Setting the biaxial strain in the (100) plane to match a wanted volume per atom for SiGe (Pmma)

Goal of this workflow: a volume per atom of 21.789 Å³ (within 0.050 Å³) for SiGe (Pmma), reached by adjusting the biaxial strain in the (100) plane. Each run is a PBE calculation in VASP. You can choose from -3, -2, -1 and 0 %. Other settings cannot be run.

Running at 0 % first, we obtain 22.111 Å³.

So far the value is too high, and stretching a crystal usually gives it more volume. That points to −1 % as the next setting, and it gives 21.772 Å³. That is close enough to 21.789 Å³, and the search ends after two runs.